# A screen of crystals of space group R-3m that contain selenium by elastic constant C11

The target is an elastic constant C11 of 103.0 GPa, within 1.0 GPa. There are 12 crystals of space group R-3m that contain selenium to choose from. Candidates are calculated one by one, using LDA in CP2K 2026.2.

The table below shows the mean nearest-neighbour distance for each candidate. These values come from earlier calculations.

| candidate | mean nearest-neighbour distance (Å) |
|---|---|
| GeSb2Te2Se2 | 2.8756 |
| GeBi2Se4 | 2.7738 |
| Sb2Se3 | 2.8241 |
| Sc2Se3 | 2.6106 |
| ZnPbSe2 | 2.7394 |
| Hg2SeS | 2.7446 |
| Ge2SeS | 2.6848 |
| La2Se3 | 2.9121 |
| CdPbSe2 | 2.8610 |
| In2Se3 | 2.6951 |
| Y2Se3 | 2.7553 |
| GeBi2Te2Se2 | 2.8887 |

Earlier results cover crystals of space group R-3m that contain selenium. In them, the elastic constant C11 is mostly lower where the mean nearest-neighbour distance is larger. This helps decide which candidate to try.

Start with Ge2SeS. The calculation gives 140.8 GPa. That is too high. So the next crystal should have a larger mean nearest-neighbour distance. The choice is GeBi2Te2Se2, with a mean nearest-neighbour distance of 2.8887 Å. It gives 79.4 GPa. Use a straight line through the two latest results. It suggests a mean nearest-neighbour distance of about 2.8103 Å. The nearest candidate left is Sb2Se3, at 2.8241 Å. It gives 103.0 GPa. The search ends here. This crystal is the one sought.